Using SevenNet-l3i5+D3(BJ) in SevenNet 0.13.0, we look for the share of Bi replaced by As that brings the mean nearest-neighbour distance of Ca4Bi2O (I4/mmm) to 2.6288 Å, within 0.0050 Å. The answer has to come from a fixed set of settings, because runs are possible only at 0, 25, 50, 75 and 100 %.

A first calculation at 25 % gives 2.6402 Å. Too high. With only one run we lack a direction, so we calculate at 75 % and find 2.5913 Å. The target lies between the results at 25 % and 75 %, so we run next at 50 %, between the two. It gives 2.6267 Å. This result meets the target within the tolerance, and the search ends. Interpolating between the runs, we would reach exactly 2.6288 Å at about 46.1 %.

All runs from the steps above appear below, listed in the order we made them.

| share replaced (%) | mean nearest-neighbour distance (Å) |
|---|---|
| 25 | 2.6402 |
| 75 | 2.5913 |
| 50 | 2.6267 |